Runs with LDA in VASP were made to find the shear strain between [110] and [001] at which TiTaCo6 (P4/mmm) had a mean nearest-neighbour distance of 2.4661 Å, within 0.0010 Å. Only the settings 0, +1.12, +2.25 and +3.38 % were available for the runs.

At 0 %, the first run gave 2.4744 Å. A value that was too high came from the first run, which had used the setting at the end of the range. The search therefore continued with +2.25 % on the only side left, and this run gave 2.4586 Å. The last two runs, joined by a straight line, pointed to about +1.2 %. At +1.12 %, the closest available setting, the result was 2.4665 Å. The tolerance was met at this point, and the search ended.